Matching a target refractive index across crystals that contain tantalum

For 12 crystals that contain tantalum, LDA calculations in VASP determine the refractive index one crystal at a time until one matches 2.359 within 0.030. From earlier calculations, the minimum direct gap of every candidate is known:

| candidate | structure | minimum direct gap (eV) |
|---|---|---|
| NaTaO2 | P6_3/mmc | 1.500 |
| TaAlSiGeO8 | I-4m2 | 4.127 |
| LuTaO4 | I-4m2 | 2.944 |
| LuTaO4 | P-4m2 | 2.807 |
| LiTaO3 | R3c | 3.766 |
| YTaSi2O8 | I-4m2 | 3.688 |
| Ta2O5 | I4/mmm | 1.531 |
| TaAlSi2O8 | I-4m2 | 4.382 |
| Ta2O5 | Cmmm | 2.674 |
| ScTaO4 | P-4m2 | 2.887 |
| LiTaO2 | P6_3/mmc | 1.915 |
| YTaO4 | I-4m2 | 2.991 |

In earlier results, crystals that contain tantalum whose minimum direct gap is larger mostly show a refractive index that is lower. The choice of candidates relies on this. YTaSi2O8 comes first and gives a refractive index of 2.042. Too low, so we choose Ta2O5 (Cmmm), whose minimum direct gap is smaller at 2.674 eV. Its result is 2.348. This is the crystal the search looks for, so the search stops.